The target is a bulk modulus of 179.79 GPa, with a tolerance of 5.00 GPa, and the candidates are 8 crystals that contain yttrium. Their bulk modulus is calculated one by one with LDA in VASP.

Earlier calculations give the mean nearest-neighbour distance for each candidate, as shown in the following table.

```
candidate   structure  mean nearest-neighbour distance (Å)
YTaO4           I-4m2                                 2.00
YN          rock salt                                 2.41
YH2          fluorite                                 2.21
La3Y       Cu3Au type                                 3.56
La2YAlO6          R-3                                 2.03
YAlN2           P-6m2                                 2.14
YInAg2S4          I-4                                 2.47
YSc2AlN4         Pmmm                                 2.16
```

Among crystals that contain yttrium, earlier results show that those with a larger mean nearest-neighbour distance mostly have a lower bulk modulus. This trend guided the choice of candidates.

The search begins with La2YAlO6, for which the calculation gives 168.91 GPa.

As this is below the target, the next candidate is YTaO4, whose mean nearest-neighbour distance of 2.00 Å is smaller. Its calculation yields 181.41 GPa.

This value meets the target within the tolerance, so this crystal is the one being looked for.